Which of 12 crystals of two elements has a transverse speed of sound of 5.97 km/s, within 0.10 km/s? Candidates are calculated one at a time with rigid-ion Morse in LAMMPS.

The mean atomic mass of each candidate is already known and is listed below.

| candidate | structure | mean atomic mass (u) |
|---|---|---|
| SrO | NiAs type | 51.81 |
| TiO2 | P3_221 | 26.62 |
| SnO2 | Pbca | 50.24 |
| MgO | P6_3mc | 20.15 |
| SiO2 | P4_2/mnm | 20.03 |
| SrO | rock salt | 51.81 |
| TiO2 | P4_2/mnm | 26.62 |
| BaO | rock salt | 76.66 |
| TiO2 | I4_1/amd | 26.62 |
| Al2O3 | R-3c | 20.39 |
| TiO2 | rutile | 26.62 |
| TiO2 | Fd-3m | 26.62 |

Among crystals of two elements, a higher mean atomic mass has mostly gone together with a lower transverse speed of sound in earlier results, and the choice was made accordingly.

The first candidate is SrO (NiAs type), with a transverse speed of sound of 2.76 km/s. Since the value is too low, the next candidate should have a lower mean atomic mass. MgO (20.15 u) is chosen and gives 3.33 km/s. Too low a value calls for a lower mean atomic mass. The next candidate, SiO2 with 20.03 u, gives 6.02 km/s. Since the result agrees with 5.97 km/s, this crystal is the one that was looked for.